**Target bulk modulus within crystals that contain oxygen**

Among 13 crystals that contain oxygen, the search looks for a bulk modulus of 178.0 GPa, within 7.0 GPa. Each candidate is calculated in turn with MACE-MPA-0 in MACE. Known formation energy of the candidates, from earlier calculations, is listed below.

```json
[
  {"candidate": "Hf3Si2GeSn2O16", "structure": "Pmm2", "formation energy (eV/atom)": -2.64},
  {"candidate": "Zr3Hf2Pb5O15", "structure": "R3m", "formation energy (eV/atom)": -2.65},
  {"candidate": "Ba4ZnCu2HgO8", "structure": "I4/mmm", "formation energy (eV/atom)": -1.81},
  {"candidate": "BaSrTi2O6", "structure": "Fm-3m", "formation energy (eV/atom)": -3.25},
  {"candidate": "TiRuO4", "structure": "I4_1md", "formation energy (eV/atom)": -2.11},
  {"candidate": "MgTeO4", "structure": "Cmcm", "formation energy (eV/atom)": -1.64},
  {"candidate": "Li2ZrSiO5", "structure": "P4/nmm", "formation energy (eV/atom)": -2.90},
  {"candidate": "SnPbBiSbCl2O4", "structure": "Cm", "formation energy (eV/atom)": -1.43},
  {"candidate": "BaNb2SnO6", "structure": "P4/mmm", "formation energy (eV/atom)": -2.45},
  {"candidate": "Ta3NbO8", "structure": "C2/m", "formation energy (eV/atom)": -2.72},
  {"candidate": "Zr2Hf2SnO10", "structure": "R-3m", "formation energy (eV/atom)": -3.16},
  {"candidate": "CeGdCuO4", "structure": "Cmcm", "formation energy (eV/atom)": -2.84},
  {"candidate": "MgZnO2", "structure": "Pmc2_1", "formation energy (eV/atom)": -2.18}
]
```

Earlier results show a pattern for crystals that contain oxygen. Those with a higher formation energy mostly have a lower bulk modulus, which guides the next pick.

First: SnPbBiSbCl2O4, with a bulk modulus of 41.3 GPa. That is too low, so a crystal with a lower formation energy is next: Hf3Si2GeSn2O16, at -2.64 eV/atom. It gives 204.8 GPa. On a straight line through the last two points, the target lies near a formation energy of -2.44 eV/atom. BaNb2SnO6 (-2.45 eV/atom) is nearest and yields 175.0 GPa. The match to 178.0 GPa identifies this crystal as the one sought. Three runs were made in all.